### Matching a set net spin moment per atom within crystals that contain iron

Which of the 15 crystals that contain iron reaches a net spin moment per atom of 0.52 μB, within 0.08 μB, follows from calculations with r2SCAN in the unnamed code, run for one candidate at a time.

The table below lists the mean nearest-neighbour distance for each candidate, taken from earlier calculations.

| candidate | structure | mean nearest-neighbour distance (Å) |
|---|---|---|
| Fe4Co3Ni | I4/mmm | 2.454 |
| FeCo | CsCl type | 2.459 |
| Th2FeReB8 | Amm2 | 2.018 |
| Sr2FeBiO6 | Fm-3m | 2.168 |
| Fe5Co4Pt | P4/mmm | 2.478 |
| Ba2FeBiO6 | Fm-3m | 2.140 |
| FeCoNi2 | F-43m | 2.427 |
| FeNiPt2 | P4/mmm | 2.651 |
| FePb | P6/mmm | 2.778 |
| FePbO2 | P4/mmm | 2.415 |
| Fe7RhRe4Si4 | P-43m | 2.469 |
| FeNiCl4 | Cmmm | 2.412 |
| Fe3CoNi4Pd4 | Pmm2 | 2.574 |
| Fe3Ge | P6_3/mmc | 2.519 |
| FeNiF4 | Cmmm | 1.988 |

Earlier results for crystals that contain iron show that those with a larger mean nearest-neighbour distance mostly have a larger net spin moment per atom. This guides the choice of candidates.

The first candidate is FeCo. Its net spin moment per atom is 2.42 μB. The result exceeds the target. The search moves to a smaller mean nearest-neighbour distance and takes FeNiF4 (1.988 Å), which gives 0.34 μB. A straight line through the last two results puts the target at a mean nearest-neighbour distance of about 2.029 Å. Among the remaining candidates, Th2FeReB8 comes nearest (2.018 Å) and gives 0.21 μB. The step to Th2FeReB8 goes the wrong way despite the rule of thumb. The mean nearest-neighbour distance guides the search only roughly. Since the value lies below the target, the search picks Ba2FeBiO6, whose mean nearest-neighbour distance of 2.140 Å is larger. It gives 0.30 μB. A linear estimate from the last two results places the target near a mean nearest-neighbour distance of 2.438 Å. The closest candidate left is FeCoNi2, at 2.427 Å, which yields 1.53 μB. A straight line through the last two results reaches the target at a mean nearest-neighbour distance near 2.191 Å. Nearest among those left is Sr2FeBiO6 (2.168 Å), with a result of 0.50 μB. This crystal is the one the search looks for, so the search stops here.